At what biaxial strain in the (100) plane does the static permittivity of SiO2 (rutile) reach 11.32, within 0.06? Calculations with PBEsol in Quantum ESPRESSO 7.5 answer this. The available settings are -2, -1, 0, +1 and +2 %. No others can be computed.

Start at -1 %. This gives 10.75. The value is too low, and one point gives no direction. A second run at -2 % gives 10.63. The value moved away from the target. The next run is at 0 %, on the other side. It gives 10.93. Assuming a straight line through the last two runs, the target falls at about +2.6 %. The nearest setting, +2 %, gives 11.49. A straight line through the last two results points to +1.4 %. The nearest setting we can use is +1 %. It gives 11.18. Result of the search: no setting fits. 11.32 sits between the values for the neighbours +1 % and +2 %, and both are too far off. The nearer is +1 %, at 11.18. Joining the two results by a straight line gives about +1.5 %.